This section looks for the biaxial strain in the (001) plane that gives LiC (Immm) an in-plane stress of −1.2 GPa, allowing a tolerance of 0.2 GPa. The calculations were carried out with CHGNet 0.3.0+D3(BJ) in the chgnet package. The calculations were limited to the settings -2.4, -1.2, +1.2 and +2.4 %. Any answer therefore refers to one of these values rather than to a point in between.

The search began with a run at +1.2 %, giving 1.2 GPa.

It is known that more stretching needs more tensile stress. As the result up to this point was too high, this pointed towards −2.4 %, which gave −2.1 GPa.

A linear estimate based on the last two runs gives about −1.4 %. The nearest available setting is −1.2 %, and there the result is −1.1 GPa.

As this falls within the tolerance, no further runs were needed.